The question is at which pressure the density of Ni8SiGe3 (Imm2) reaches 9.056 g/cm³, within 0.020 g/cm³. This is answered by calculations with PBEsol in VASP 6.6.1. Runs can only be performed at the following settings: 0, 3, 6 and 12 GPa.

The first run, at 0 GPa, gives 8.814 g/cm³. The value so far is too low. Since pressure raises the density, the next run uses 6 GPa, which gives 9.059 g/cm³. The target of 9.056 g/cm³ is thus met within tolerance, and the search stops here. If the runs are interpolated, exactly 9.056 g/cm³ corresponds to about 5.93 GPa.